Problem: which of 11 crystals of space group P4/mmm has a Fermi velocity of 4.69 ×10⁵ m/s within 0.10 ×10⁵ m/s? The Fermi velocity is calculated one candidate at a time with revPBE in GPAW.

For each candidate, the mean nearest-neighbour distance is available from earlier calculations. The values are these:

| candidate | mean nearest-neighbour distance (Å) |
|---|---|
| Ti2CN | 2.156 |
| ZrMoC2 | 2.254 |
| TiNbC2 | 2.211 |
| TiTaC2 | 2.212 |
| Hf2ZnSi | 2.871 |
| TiTaMo2 | 2.783 |
| NiRu | 2.607 |
| HfTaC2 | 2.284 |
| HfTaMo2 | 2.829 |
| IrRu | 2.717 |
| TiTaN2 | 2.175 |

Among crystals of space group P4/mmm, a larger mean nearest-neighbour distance has in earlier results mostly gone with a lower Fermi velocity. The choice of candidates follows this rule.

1. The first candidate is HfTaC2, with a Fermi velocity of 7.95 ×10⁵ m/s.
2. Since the value lies above the target, Hf2ZnSi is chosen for its larger mean nearest-neighbour distance of 2.871 Å. It yields 4.70 ×10⁵ m/s.

This is the crystal sought. The search is complete after two runs.